**Among crystals that contain arsenic, one crystal with the wanted maximum zone-centre phonon frequency without LO shift**

Among 17 crystals that contain arsenic, the search is for a crystal with a maximum zone-centre phonon frequency without LO shift of 210.83 cm⁻¹, allowing 20.00 cm⁻¹. Each candidate's maximum zone-centre phonon frequency without LO shift is computed in turn with SevenNet-0 in SevenNet. Previous calculations have established the volume per atom of all the candidates, which are summarised in the table below.

| candidate | structure | volume per atom (Å³) |
|---|---|---|
| Nb4AsP3 | C2 | 16.7 |
| KAsO2 | R-3m | 14.4 |
| KCrAs2O7 | C2 | 18.4 |
| La2Ga2SbAsP2 | Pmm2 | 30.6 |
| Sr2CuAsO6 | Fm-3m | 11.8 |
| In5SbAs2P2 | R3m | 29.6 |
| SrRu2As2 | I4/mmm | 20.1 |
| BiAsO4 | I-4 | 25.0 |
| Al2In3As5 | Cm | 27.0 |
| Al4AsP3 | R-3m | 16.7 |
| NbAsO4 | Cmmm | 12.4 |
| GaIn4Bi3As2 | I-4m2 | 34.1 |
| CaInAsO | P6_3mc | 22.2 |
| BaCo2AsP | I4mm | 19.1 |
| AlBAsN | P3m1 | 12.6 |
| Ga2Sb2As3P | R3m | 27.9 |
| AlGaSbAs | Pmm2 | 26.7 |

The choice of candidates is guided by a trend seen in earlier results for crystals that contain arsenic, in which a larger volume per atom is mostly accompanied by a lower maximum zone-centre phonon frequency without LO shift.

1. The search starts with Al4AsP3, which gives 351.64 cm⁻¹.
2. The result exceeds the target, and the search turns to a larger volume per atom. The choice is CaInAsO, at 22.2 Å³, which yields 413.91 cm⁻¹.
3. The outcome for CaInAsO runs against the rule of thumb and takes the value away from the target. Other factors besides the volume per atom must play a part, and the search continues. Since the value is too high, the next candidate should have a larger volume per atom. In5SbAs2P2, with 29.6 Å³, gives 306.85 cm⁻¹.
4. With the value above the target, GaIn4Bi3As2 is chosen for its larger volume per atom of 34.1 Å³. Its result is 205.27 cm⁻¹.

With this value close to 210.83 cm⁻¹, the search has found its crystal after four runs.